The task is to find, among 10 crystals of space group Cm that contain phosphorus, a crystal whose mean nearest-neighbour distance lies within 0.0070 Å of 2.4139 Å. Candidates are calculated one after the other with PET-MAD-S 1.6 in UPET.

Each candidate's mean atomic mass is known beforehand and is shown in the following table.

| candidate | mean atomic mass (u) |
|---|---|
| Ga2AsP | 61.3 |
| AlSbP2 | 52.7 |
| In7AsP6 | 76.0 |
| B2AsP | 31.9 |
| Al2Ga2SbAsP2 | 56.5 |
| In2AsP | 83.9 |
| In8SbAsP6 | 81.3 |
| GaIn3As2P2 | 78.2 |
| Au4Pb2SbAsP2 | 146.1 |
| Al2AsP | 40.0 |

Among crystals of space group Cm that contain phosphorus, a higher mean atomic mass has mostly gone with a larger mean nearest-neighbour distance in earlier results, and the search uses this as a guide.

In7AsP6 is calculated first. Its mean nearest-neighbour distance is 2.5600 Å. This is above the target, and AlSbP2 is chosen next for its lower mean atomic mass of 52.7 u. It yields 2.4091 Å. This matches the target of 2.4139 Å, so the search stops with this crystal.